We determine the strain along [0001] under uniaxial stress at which MgZnO2 (R-3m) has a volume per atom of 9.838 Å³. The tolerance is 0.010 Å³. Calculations use PBE+D3 as implemented in SIESTA. Calculations are available only at -1.2, 0, +1.2 and +2.4 %.

At 0 %, the first calculation yields 9.713 Å³. The current result is too low. It is known that stretching a crystal usually gives it more volume. This points to +1.2 %, which yields 9.785 Å³. Fitting a straight line to the last two points gives roughly +2.1 %. The nearest setting we can use is +2.4 %. It returns 9.844 Å³. This agrees with the target within the tolerance, and the search ends.